Tuning the pressure to reach a chosen lattice parameter a in AuSbAsCl (P3m1)

Take AuSbAsCl (P3m1). We change its pressure until the lattice parameter a is 3.56 Å, within 0.01 Å. The calculations are LDA, done in SIESTA. Nothing between the listed points is computed. The available settings are 0, 2, 4 and 6 GPa.

At 0 GPa, the first run gives 3.68 Å. Right now we are too high. From physics, pressure usually shortens the lattice parameters. So the next run should use 2 GPa. That run gives 3.62 Å. Draw a straight line through the last two runs. It hits the target at about 4.0 GPa. The nearest setting we can use is 4 GPa, and it gives 3.56 Å. That result falls inside the tolerance. The search ends here, with three runs in total.